The search varies the biaxial strain in the (110) plane until the in-plane stress of NbP (I4_1md) matches −3.4 GPa within 0.7 GPa, using PBEsol in GPAW 26.7.0. Runs are possible at -1.5, -0.75, +0.75 and +1.5 % only.

Starting at +1.5 %, the calculation gives 6.5 GPa.

So far the result is too high, and more stretching needs more tensile stress. The next run therefore uses +0.75 % and yields 3.3 GPa.

A linear estimate from the last two runs puts the target near −0.82 %. The run at −0.75 %, the closest setting available, gives −3.5 GPa.

This lies within the tolerance, so the search stops here.